The task is to find the biaxial strain in the (0001) plane at which the band gap of B2SbP (R3m) reaches 0.98 eV, within 0.01 eV. G0W0@PBE calculations in VASP 6.6.1 provide the answer. The crystal structures come from an earlier relaxation with PBEsol. We can run calculations only at 0, +1, +2 and +3 %.

The first run, at 0 %, gives 0.84 eV. Because the first run sits at an end of the range and falls short, the search continues on the one remaining side. Setting +2 % follows and yields 1.01 eV. The results at 0 % and +2 % fall on either side of the target, so we run +1 % in between and obtain 0.94 eV. No setting meets the tolerance. The target of 0.98 eV lies between the results for the neighbouring settings +1 % and +2 %, but neither result comes close enough. The nearer one is +2 %, with 1.01 eV, and a straight line between the two results reaches the target at about +1.6 %.